### Finding the biaxial strain in the (110) plane that gives ZnHgSiSe2S2 (P-4) the wanted strain normal to the plane

The question here is at which biaxial strain in the (110) plane the strain normal to the plane of ZnHgSiSe2S2 (P-4) reaches 0.761 %, within 0.100 %. We answer it with PBEsol calculations in VASP. Only a fixed set of settings is available for runs, namely -3, -1.5, +1.5 and +3 %.

We start at +3 % and get -1.271 %. Given that a crystal that is stretched in a plane usually gets thinner across it, and with the last value too low, the search moves on to +1.5 %. That run gives -0.674 %. From a straight line through the last two points, the target should be at roughly -2.1 %. At -1.5 %, the nearest setting, we get 0.756 %. That lands within the tolerance, so we are done after three runs.